Here is how I found the thickness of a film with (100) faces at which VO2 (P4_2/mnm) has a surface energy of 0.432 J/m², to within 0.002 J/m². All runs were done with PBE in the unnamed code. I should add that I can only run the calculations at 6.9, 9.2, 11.5 and 13.7 Å and at nothing in between.

The first run, at 13.7 Å, gave 0.421 J/m².

Since the starting run sat at the extreme end of the range and its result was already too low, the search could only move the other way. I tried 11.5 Å next and got 0.433 J/m². Since this lies within the tolerance, the search was complete after two runs.